Tuning the elastic constant C12 of AgCl (rock salt) by pressure

Problem: find the pressure at which the elastic constant C12 of AgCl (rock salt) reaches 54.59 GPa within 1.00 GPa. The elastic constant C12 is calculated with PBEsol in Quantum ESPRESSO. The set of permitted settings is restricted to 0, 2, 4 and 6 GPa.

The search begins at 0 GPa, where the value obtained is 46.24 GPa. With 4 GPa, the next run gives 58.27 GPa. This setting was chosen because the first run, made at the outermost available setting, gave a value below the target, which leaves settings on one side only. A straight line through the two most recent runs puts the target at roughly 2.8 GPa. The next run uses 2 GPa, the closest possible setting, and yields 52.38 GPa. None of the available settings gives a result within the tolerance of the target value. The results for 2 GPa and 4 GPa, which are neighbours, enclose 54.59 GPa. The closer one belongs to 2 GPa and amounts to 52.38 GPa. Linear interpolation places the target at about 2.8 GPa.